## Finding the strain along [100] under uniaxial stress that gives Mg2SiGeN4 (Pc) a chosen mean nearest-neighbour distance

Runs with PET-MAD-S 1.6+D3(BJ) in UPET 0.3.1 are used to find the strain along [100] under uniaxial stress that brings the mean nearest-neighbour distance of Mg2SiGeN4 (Pc) to 1.845 Å, within 0.001 Å. Calculations are available only at -1.6, -0.8, 0, +0.8 and +1.6 %.

At 0 %, the first run gives 1.850 Å.
So far the result is too high, and stretching a crystal usually moves its atoms apart. The search therefore continues with -0.8 %, giving 1.847 Å.
A straight line through the last two runs reaches the target at about -1.33 %. The nearest available setting, -1.6 %, gives 1.845 Å.
The search therefore ends, since the result is within the tolerance.

The following table gives every run in the sequence in which it was carried out.

```
strain (%)  mean nearest-neighbour distance (Å)
0                                         1.850
-0.8                                      1.847
-1.6                                      1.845
```